**Finding the biaxial strain in the (001) plane that sets the density of K2TaNbO6 (Pm)**

The target is a density of 5.83 g/cm³ for K2TaNbO6 (Pm), with a tolerance of 0.01 g/cm³. The biaxial strain in the (001) plane is varied, and each setting is calculated with r2SCAN in the unnamed code. Only the values -2.25, -1.5, -0.75 and 0 % can be sampled in the calculations.

The first run, at 0 %, gives 5.79 g/cm³.

The value so far is too low. We know that stretching a crystal usually lowers its density. The next run therefore used -0.75 %. It gave 5.82 g/cm³. The value is within the tolerance. No further runs are needed. The search took two runs.